It was to be determined at which biaxial strain in the (0001) plane the density of AlAuTe2 (P3m1) comes to 6.68 g/cm³ within 0.01 g/cm³. Calculations were performed with the unnamed code at the PBEsol level. Runs are available at -3.6, -2.4, -1.2 and 0 % only.

The first run, at 0 %, gave 6.58 g/cm³.

A value that is too low has been obtained up to this point. Since stretching a crystal usually lowers its density, the setting −1.2 % is selected next, and the result is 6.68 g/cm³.

The target of 6.68 g/cm³ is thus met within the tolerance, and the search is ended after two runs.